## A screen of crystals of space group Immm for a desired longitudinal speed of sound

The question addressed here is which of 16 crystals of space group Immm has a longitudinal speed of sound of 7.434 km/s, within 0.300 km/s. The longitudinal speed of sound is calculated with PET-OMat-S in UPET 0.3.1 for one candidate at a time. The table below lists the candidates together with their mean atomic mass, which is already known.

| candidate | mean atomic mass (u) |
|---|---|
| Hf3Ti2N5 | 70 |
| ScZr2N3 | 45 |
| Sc2AlN3 | 26 |
| Ti3CN2 | 31 |
| NiCuAu2Sn2 | 126 |
| Zr3Ti2N5 | 44 |
| Al2Se3 | 58 |
| Co2IrSi6 | 53 |
| Na5Br2Cl3 | 38 |
| Hf4NbN5 | 88 |
| Mn2Pt | 102 |
| CdPb2S3 | 104 |
| Ni2Mo | 71 |
| La5As4P | 103 |
| Ca2CoO3 | 31 |
| Mn3Fe6Si2Ge | 52 |

The choice of candidates is guided by earlier results for crystals of space group Immm, in which the longitudinal speed of sound is mostly lower where the mean atomic mass is higher.

The first candidate is Sc2AlN3, and its longitudinal speed of sound is calculated to be 9.882 km/s. The result lies above the target, so the next candidate should have a higher mean atomic mass. This is Al2Se3, whose mean atomic mass is 58 u, and it yields 4.616 km/s. The result is too low, so a candidate with a lower mean atomic mass is needed, and Ti3CN2, at 31 u, gives 9.750 km/s. A straight line through the last two results puts the target at a mean atomic mass of about 43 u. Among the remaining candidates, Zr3Ti2N5 comes nearest, with 44 u, and it gives 8.078 km/s. A linear estimate from the two latest results gives a mean atomic mass of about 49 u for the target, and Mn3Fe6Si2Ge, which at 52 u comes nearest among the remaining crystals, gives 7.284 km/s. This crystal thus meets the target of 7.434 km/s, which concludes the search.